Goal: among 9 crystals that contain silicon, one with a band gap of 1.950 eV, within 0.080 eV. The band gap is calculated per candidate with PBE+D3(BJ) in ABINIT 10.8.3.

The table below lists the formation energy of each candidate from earlier calculations.

| candidate | structure | formation energy (eV/atom) |
|---|---|---|
| SiS2 | I-42d | -0.7486 |
| SiSe2 | CdI2 type | -0.3619 |
| SiC | WC type | 0.9390 |
| SiS2 | CdI2 type | -0.7212 |
| SiAsCl | Ima2 | -0.0975 |
| SiSe2 | Pa-3 | -0.0519 |
| SiSnS4 | P2/m | -0.5692 |
| SiSe2 | P2_1/c | -0.4025 |
| SiC | P6_3/mmc | 0.2958 |

Among crystals that contain silicon, a higher formation energy has mostly gone with a smaller band gap in earlier results. The search uses this to choose candidates.

For SiS2 (I-42d), the first candidate, the calculation gives 2.870 eV.

This is too high, so the next candidate has a higher formation energy: SiAsCl, with -0.0975 eV/atom. It gives 1.040 eV.

The last two results, joined by a straight line, point to a formation energy near -0.4213 eV/atom. Running SiSe2 (P2_1/c), whose formation energy of -0.4025 eV/atom is the nearest among those left, gives 1.971 eV.

This crystal meets the target of 1.950 eV, and the search stops here.